# Finding the share of Y replaced by Sc that gives YS (rock salt) a desired density

At which share of Y replaced by Sc does the density of YS (rock salt) come to 3.8 g/cm³, within a tolerance of 0.1 g/cm³? To answer this, a series of PBEsol calculations was run in Quantum ESPRESSO. Calculations are available only at 0, 25, 50, 75 and 100 %, so the answer can be given only in terms of these settings.

The first run, at 25 %, gives 4.7 g/cm³. The value lies above the target, but one run alone cannot show which way to go, and a second run at 50 % therefore follows. It gives 4.4 g/cm³.

The direction was right but the step was too small, so the search moves on to 75 %, where the result is 4.1 g/cm³. A linear estimate from the two latest runs gives about 100 % for the target, and the nearest available setting, 100 %, produces 3.8 g/cm³. No further calculation is required, as this result already lies within the tolerance.